# Band gap among crystals of space group Cmmm

The search looks among 11 crystals of space group Cmmm for one with a band gap of 2.99 eV ± 0.10 eV. Candidates are calculated one by one with r2SCAN in GPAW 26.7.0. The structures had been relaxed with PBEsol before these calculations.

The following table gives the known mean atomic mass of every candidate.

\begin{tabular}{lr}
\hline
candidate & mean atomic mass (u) \\
\hline
HfGeO4 & 52.5 \\
MgTa2O6 & 53.6 \\
ZrTeO4 & 47.1 \\
NbBiO4 & 61.0 \\
MnPt7 & 177.6 \\
AuPt3 & 195.6 \\
TiTaSe4 & 90.8 \\
TaNb & 136.9 \\
AlIn3Pt2 & 126.9 \\
Ba2SrHf3O9 & 69.4 \\
SnSiO4 & 35.1 \\
\hline
\end{tabular}

The search draws on a trend seen earlier for crystals of space group Cmmm: a higher mean atomic mass mostly comes with a smaller band gap. We start with AuPt3: 0.00 eV. The result falls short of the target. Moving to a lower mean atomic mass, we take TiTaSe4 (90.8 u), which gives 0.00 eV. To bring the value up, ZrTeO4 is chosen for its lower mean atomic mass of 47.1 u. It yields 1.41 eV. Since the value is below the target, the next candidate has a lower mean atomic mass: SnSiO4 at 35.1 u, giving 2.95 eV. With this result the crystal in question is found, after four runs.